### Picking a crystal by shear modulus among crystals of space group Cm

The question is which of 10 crystals of space group Cm has a shear modulus of 22 GPa, within 1 GPa. I calculated the shear modulus with MACE-MPA-0+D3(BJ) in MACE, one candidate at a time. Here is the volume per atom for each candidate, taken from earlier calculations:

| candidate | volume per atom (Å³) |
|---|---|
| Sc2SiSnO7 | 13.00 |
| Ga4TeSe3 | 25.72 |
| Ti4SN4O | 16.76 |
| HfPtSnS6 | 20.69 |
| CdHgS2 | 25.72 |
| Zn5CdTe2S4 | 22.86 |
| Al8Se7S | 24.21 |
| Ga4Te3S | 27.38 |
| Sn3Se4S2 | 24.53 |
| BiSb3Se6 | 26.74 |

Looking at earlier results for crystals of space group Cm, those with a larger volume per atom tend to have a lower shear modulus. I used that to pick candidates.

The first calculation is for HfPtSnS6. It gives 25 GPa.

Too high. Moving to a larger volume per atom, the next candidate is Zn5CdTe2S4 (22.86 Å³), which gives 23 GPa.

It's within the tolerance, so this is the one. Total: two runs.